Which of 12 crystals that contain indium has an effective electron mass of 0.06 mₑ, within 0.01 mₑ? The effective electron mass is calculated one candidate at a time with PBEsol in CP2K 2026.2. The table below lists the minimum direct gap of each candidate from earlier calculations.

```
candidate,minimum direct gap (eV)
In3IBr2 (P-6m2),0.72
LuIn3C3 (P6_3/mmc),0.34
Al4InSb5 (R3m),0.68
LuIn3O6 (Cm),1.34
ScGa2InS6 (P-3m1),0.44
Al2GaInO6 (P-3m1),2.57
InP (zinc blende),0.48
Al2Ga2InAs5 (R3m),0.30
LiInTe2 (I-42d),1.35
ScAl2InSe6 (R3),1.21
Al2InN3 (I-4m2),1.70
InAlN2 (C2),0.97
```

For crystals that contain indium, a larger minimum direct gap mostly goes with a larger effective electron mass. The choice of candidate follows this.

A first calculation on Al2InN3 gives 0.20 mₑ.

Too high. Next is InP, whose minimum direct gap is smaller at 0.48 eV. The result is 0.04 mₑ.

A straight line through the last two results puts the target at a minimum direct gap of about 0.63 eV. Of those left, Al4InSb5 is nearest, with 0.68 eV. It gives 0.06 mₑ.

This is the crystal sought. The search ends after three runs.